A target elastic constant C12 among crystals of space group P4/mmm that contain tin

Which of 11 crystals of space group P4/mmm that contain tin has an elastic constant C12 of 66.88 GPa, within 4.00 GPa? To find out, we run PET-OMat-S calculations in UPET 0.3.1, one candidate per run. We can write down the volume per atom for each candidate, since earlier calculations already give it:

| candidate | volume per atom (Å³) |
|---|---|
| AuPd2Sn | 17.30 |
| CsLaSn2S6 | 25.90 |
| CdSnSeO2 | 18.30 |
| GeSnS2 | 22.67 |
| CsRbSn2Br6 | 40.84 |
| Fe6GeSnC2 | 10.77 |
| Sn2Pb2TeSe2S | 29.72 |
| Sn4Te3Se | 31.66 |
| Ca2SnPCl3 | 27.34 |
| HgSnTeS | 27.68 |
| Ni4CuAgSn2 | 14.02 |

We can lean on earlier results here. For crystals of space group P4/mmm that contain tin, a larger volume per atom mostly comes with a lower elastic constant C12.

1. We start with Sn2Pb2TeSe2S, whose elastic constant C12 comes out as 48.64 GPa.
2. Below the target. Next is CsLaSn2S6, whose volume per atom is smaller at 25.90 Å³, giving 51.18 GPa.
3. The result lies below the target. The next candidate therefore has a smaller volume per atom, namely GeSnS2 at 22.67 Å³, and gives 57.55 GPa.
4. Drawing a straight line through these two points, the target falls near a volume per atom of 17.94 Å³. Closest among the remaining crystals is CdSnSeO2 (18.30 Å³), which gives 65.21 GPa.

So this is the crystal we were looking for.